The question is at which share of Sb replaced by As the mean nearest-neighbour distance of AlSb (zinc blende) comes to 2.4671 Å, within 0.0100 Å. It was answered by calculations with PET-MAD-S 1.6 using UPET 0.3.1. Calculations can be performed only at the following settings: 0, 25, 50, 75 and 100 %.

A first run was made at 75 % and gave 2.5023 Å.

The result exceeds the target. Since one run cannot indicate the direction, a further run was made at 100 %, which yielded 2.4602 Å.

The value agrees with the target of 2.4671 Å within the tolerance, and the search was therefore stopped after two runs.